We sought the biaxial strain in the (001) plane at which the band gap of ZnS (zinc blende) reaches 3.690 eV, within 0.010 eV. The band gap was calculated with PBEsol0 in PySCF. The structures used here had been relaxed with PBEsol. Only 0, +0.8, +1.6 and +2.4 % are available as settings for the runs.

The first run, at 0 %, gives 3.766 eV. An extreme setting was tried first. It gave a value that was too high, which left settings on one side only. The second run, with +0.8 %, gave 3.690 eV. The result is close enough to 3.690 eV, so no further runs were needed.